## Matching a target density of states near the Fermi level among crystals that contain tantalum

This search looked for a crystal among 9 crystals that contain tantalum whose density of states near the Fermi level came to 0.65 states/eV per atom within 0.02 states/eV per atom, calculating each candidate in turn with WC in Elk. The crystal structures had been relaxed beforehand with r2SCAN. The mean atomic mass was already known for every candidate, as listed below.

| candidate | mean atomic mass (u) |
|---|---|
| HfTa3Si2Ge2 (Pm) | 115.3 |
| TaCoIrRu (Pmmm) | 133.3 |
| TiTaAl3Co (Amm2) | 61.4 |
| TaNbC2 (P4/mmm) | 74.5 |
| TaPt (P4/mmm) | 188.0 |
| TiTaRhRu (P4mm) | 108.2 |
| BaTaO3 (cubic perovskite) | 73.3 |
| TaAl2 (P6_422) | 78.3 |
| TaWMo2P4 (Pmm2) | 85.1 |

For crystals that contain tantalum, earlier results showed that the density of states near the Fermi level was mostly higher where the mean atomic mass was higher. The search made use of this.

The first candidate was TaNbC2, with a density of states near the Fermi level of 0.34 states/eV per atom. A result that low called for a higher mean atomic mass. The next candidate, TaCoIrRu, with a mean atomic mass of 133.3 u, gave 0.90 states/eV per atom. A linear estimate through the last two results suggested a mean atomic mass near 107.1 u. The nearest remaining candidate, TiTaRhRu at 108.2 u, yielded 0.82 states/eV per atom. This was too high, so a crystal with a lower mean atomic mass came next: TaAl2, with 78.3 u. It gave 0.68 states/eV per atom. The search was stopped at this point. Judged by the results and by the rule behind the search, the crystal sought should have had a mean atomic mass from 74.5 u to 78.3 u. None of the untried candidates lay within these bounds. The closest value recorded, 0.68 states/eV per atom, belonged to TaAl2.